The question is at which pressure the density of ZnPt2Sn (F-43m) reaches 15.37 g/cm³, within 0.06 g/cm³. I approached it with PET-OMAD-S calculations in UPET 0.3.1. Please keep in mind that only 0, 4, 8, 12 and 16 GPa can be computed. Intermediate settings are not accessible.

At 0 GPa, the calculation gives 14.75 g/cm³.

At this point the result is too low. It is known that pressure raises the density, so the search moves to 8 GPa. This gives 15.41 g/cm³.

With the result inside the tolerance, the search stops at this point.